Which of 10 crystals that contain lead had a Debye temperature of 407 K, within 9 K? We calculated one candidate after another with PET-OMAD-S in UPET 0.3.1. The mean atomic mass was already known for each candidate and is listed below.

\begin{tabular}{lr}
\hline
candidate & mean atomic mass (u) \\
\hline
PbSnS2 (R-3m) & 97.5 \\
CaMo2PbO8 (I-4) & 47.3 \\
ZnPb3Se2S2 (I4/mmm) & 113.6 \\
Pb4TeSe3 (Pm-3m) & 149.2 \\
Si7PbC8 (R3m) & 31.2 \\
Cu2HgPbSeS3 (Cm) & 88.8 \\
Ba3PbSe4 (Pm-3m) & 116.9 \\
Si9Pb (Imm2) & 46.0 \\
Cd2Pb2TeSe2S (Pm) & 119.6 \\
Ca3PbS4 (Pm-3m) & 57.0 \\
\hline
\end{tabular}

For crystals that contain lead, a higher mean atomic mass had mostly come with a lower Debye temperature in earlier results, so the search followed that trend. The search began with CaMo2PbO8, at 321 K. Since the result was too low, we chose Si7PbC8, with a lower mean atomic mass of 31.2 u. It gave 813 K. A linear estimate from the last two results gave a mean atomic mass of about 44.5 u. The closest remaining candidate was Si9Pb (46.0 u), which gave 405 K. This was the crystal being looked for, and the search ended there.